## Minimum direct gap of Ga2InBN4 (Cm) as a function of pressure

We want the pressure at which Ga2InBN4 (Cm) has a minimum direct gap of 2.381 eV, to within 0.010 eV. The runs below use HSE06@PBE in GPAW 26.7.0. Keep in mind that the geometries come from an earlier relaxation with PBEsol. Only the settings 0, 5, 10 and 20 GPa can be used here, so any value in between has to be judged from these runs.

Run 1 is at 20 GPa and yields 2.546 eV. Starting from an extreme setting, the first result was too high. Settings on that side are exhausted by definition, so we move inward to 5 GPa. The result there is 2.385 eV. That result is close enough to the target, and the search ends.